## The electron affinity of Al2O3 (C2/m) as a function of the thickness of a film with (100) faces

Calculations with LDA in VASP are used to find a thickness of a film with (100) faces for Al2O3 (C2/m). At that setting, the electron affinity should equal 2.608 eV within 0.010 eV. Runs are possible at 5.7, 11.4, 17 and 22.7 Å, and at no other setting.

We begin at 5.7 Å. The result is 2.878 eV. The value from the first run is too high. That run used the outermost setting, so nothing lies further in that direction. We therefore turn to 17 Å, and obtain 2.611 eV. This lies within the tolerance of the target, so the search ends.